The task is to find the biaxial strain in the (0001) plane at which the density of V3Mn3Sn2 (P-6m2) reaches 7.837 g/cm³, within 0.010 g/cm³. PET-OMat-S calculations in UPET provide the answer. The setup permits calculations at -0.8, 0, +0.8 and +1.6 % and at no other settings.

The search begins at 0 %, which gives 7.927 g/cm³. The current result is too high, and stretching a crystal usually lowers its density. The search therefore tries +0.8 % next and obtains 7.835 g/cm³. This is close enough to 7.837 g/cm³ to meet the tolerance, so no further runs follow. An interpolation between runs puts the exact value of 7.837 g/cm³ near +0.783 %.